We look for the strain along [1-100] under uniaxial stress that brings the Drude plasma energy of TiB2 (P6/mmm) to 3.752 eV within 0.010 eV, using r2SCAN in the unnamed plane-wave code. The set of possible settings consists of -2.4, -1.2, 0, +1.2 and +2.4 % and nothing in between.

At 0 %, the first calculation yields 3.718 eV. Since the value is too low and the direction unknown, we add a run at -1.2 %. It returns 3.759 eV.

With this run the target 3.752 eV is met within the tolerance. The search is complete after two runs. If we interpolate between the runs, the value reaches exactly 3.752 eV at about -1.00 %.